Out of 10 crystals of two elements, the aim was to find one with an elastic constant C44 of 47.1 GPa, allowing 2.0 GPa. Candidates were calculated one after another with PBEsol in the unnamed code.

From earlier calculations, the volume per atom was available for all candidates, as shown here.

```
candidate  structure  volume per atom (Å³)
RbO2          I4/mmm                18.795
TaCu2         P6/mmm                13.322
Ta2Re3          R-3m                15.679
TiCu            P3m1                14.125
CoSi2       fluorite                12.492
V7Pt           Im-3m                13.075
LaIn       CsCl type                29.555
Cr2Al         I4/mmm                12.206
V3Si           Pm-3n                12.566
LiAg       CsCl type                15.048
```

Among crystals of two elements, earlier results showed that the elastic constant C44 was mostly lower where the volume per atom was larger. The search followed this trend.

Starting with LiAg, we found an elastic constant C44 of 35.4 GPa.

The value lay below the target, so the search moved to a smaller volume per atom. For TaCu2, with 13.322 Å³, the calculation gave 57.4 GPa.

Treating the last two results as lying on a straight line suggested a volume per atom of about 14.130 Å³, so TiCu, with 14.125 Å³, was calculated next, yielding 40.1 GPa.

The search was closed after three runs. Based on what had been computed and on the rule that steered the choice of candidates, a volume per atom between 13.322 Å³ and 14.125 Å³ was expected for the wanted crystal. No untried candidate fell between those bounds. The result nearest to the goal was 40.1 GPa, obtained for TiCu.